This page follows a search among 13 crystals that contain sulfur for a density of 1.32 g/cm³, within 0.20 g/cm³. Each candidate gets its own r2SCAN+D3(BJ)-ATM calculation in the unnamed code.

The following table gives the mean atomic mass, known in advance, for each candidate.

| candidate | mean atomic mass (u) |
|---|---|
| Mo2Se3S (P-6m2) | 76.8 |
| V2SeS (P-6m2) | 53.2 |
| WS2 (R3m) | 82.7 |
| GaCuS2 (I-42d) | 49.3 |
| InS (Pnnm) | 73.4 |
| SeC2S2N2 (Pnma) | 27.9 |
| Ga3InTeSeS2 (P3m1) | 74.3 |
| Ba3Zr2S7 (I4/mmm) | 68.2 |
| H6C8S (P2_1) | 8.9 |
| Ga2In2Se3S (P3m1) | 79.8 |
| In2SeS (P-6m2) | 85.2 |
| Zn3SeS2 (Cm) | 56.5 |
| Zr3SnS8 (Imm2) | 54.1 |

We choose candidates using a trend from earlier results for crystals that contain sulfur: where the mean atomic mass is higher, the density is mostly higher. The first candidate is Ba3Zr2S7, and its density comes out as 4.25 g/cm³. This is too high, so we move to a crystal with a lower mean atomic mass: SeC2S2N2, with 27.9 u. It gives 2.39 g/cm³. The result is too high. Next comes H6C8S, whose mean atomic mass is lower at 8.9 u, and it yields 1.43 g/cm³. The search therefore ends with this crystal as the one we are looking for.